## Reaching a target volume per atom in Ti2Si3C5 (P3m1) by adjusting the pressure

At what pressure does the volume per atom of Ti2Si3C5 (P3m1) come to 11.1 Å³, within 0.1 Å³? Calculations with MACE-MPA-0 in MACE answer this. The available settings are limited to 0, 2, 4 and 8 GPa.

At 0 GPa, the first calculation yields 11.6 Å³.
Our current value is too high, and pressure lowers the volume per atom. The search therefore moves to 4 GPa, which gives 11.3 Å³.
A linear estimate from the last two runs points to about 6.7 GPa. The nearest setting we can use is 8 GPa, and it gives 11.1 Å³.
The result falls within the tolerance, so the search is finished after three runs.